**Biaxial strain in the (11-20) plane needed for a chosen volume per atom in Hf2Al3Au (R-3m)**

We looked for the biaxial strain in the (11-20) plane at which the volume per atom of Hf2Al3Au (R-3m) comes to 16.81 Å³, allowing a tolerance of 0.05 Å³. Each run used LDA in VASP. Bear in mind that we can only look at -1.2, 0, +1.2 and +2.4 %, since those are the settings for which runs can be done here.

A first calculation at 0 % yields 16.64 Å³.

The value so far is too low. Since stretching a crystal usually gives it more volume, the next setting to try is +1.2 %, which gives 16.91 Å³.

Neither 0 % nor +1.2 % gives a result within the tolerance, although these two neighbours enclose the target of 16.81 Å³. A straight line between their results reaches the target near +0.8 %. The best available setting is +1.2 %, which gives 16.91 Å³.